For SnC (zinc blende), a minimum direct gap of 4.20 eV is wanted, within 0.08 eV. The thickness of a hydrogen-capped film with (110) faces that gives it is found from HSE06@PBE calculations in GPAW. The crystal structures were relaxed beforehand with PBEsol. This is a different method. Runs are possible only at 3.6, 5.3, 7.1 and 8.9 Å.

The first run is made at 8.9 Å. It gives 2.63 eV. Too low a value was returned by the first run. That run had been made at an extreme setting. For this reason the remaining candidates all lie on one side, and 5.3 Å is taken next. The result is 3.33 eV. Moving on in the same direction, 3.6 Å is tried. It gives 4.15 eV. The tolerance is met, so no further runs are needed.